Searching among aluminium-doped crystals that contain tin for a chosen substitution energy

Among 9 aluminium-doped crystals that contain tin, the task is to identify a crystal whose substitution energy equals -0.320 eV within 0.070 eV. Each candidate in turn is calculated with SevenNet-0 in SevenNet 0.13.0.

The change in volume per atom of each candidate, known from earlier calculations, is listed in the table below.

| candidate | crystal structure | defect | change in volume (%) |
|---|---|---|---|
| Si2Ge3Sn | P3m1 | Al-doped, cell of 24 atoms | -2.0 |
| SnO2 | P4_2/mnm | Al-doped, cell of 24 atoms | -2.9 |
| Zn2SiSnO6 | R3 | Al-doped, cell of 40 atoms | -1.6 |
| InCo3SnS2 | R-3m | Al-doped, cell of 28 atoms | -1.4 |
| Si3Ge2SnC2 | P3m1 | Al-doped, cell of 32 atoms | 1.1 |
| Si2Sn | I-4m2 | Al-doped, cell of 30 atoms | -1.1 |
| Si3Sn | Cm | Al-doped, cell of 24 atoms | 0.6 |
| Si5Sn3 | R3m | Al-doped, cell of 32 atoms | -1.1 |
| Si3Ge4Sn | R3m | Al-doped, cell of 32 atoms | 0.7 |

Earlier results suggest a useful rule for aluminium-doped crystals that contain tin: where the change in volume per atom is larger, the substitution energy is mostly higher as well. The search followed this rule in choosing candidates.

The first candidate is Al-doped Si3Sn, and its substitution energy comes out as -0.094 eV.

With the result too high, Al-doped Si2Sn is chosen next for its smaller change in volume per atom of -1.1 %. It gives -0.288 eV.

This crystal is therefore the one that was sought, found after two runs.